The study seeks the biaxial strain in the (001) plane at which TiNiSi (Pnma) has a density of 5.939 g/cm³, within 0.020 g/cm³. We run PBEsol in VASP to find it. Runs are available at -1.5, 0, +1.5 and +3 % and at no other setting.

A first calculation at 0 % gives 5.822 g/cm³. The value so far is too low. Since stretching a crystal usually lowers its density, the search moves to -1.5 %, which gives 5.937 g/cm³. With this the search reaches 5.939 g/cm³ within the tolerance and stops.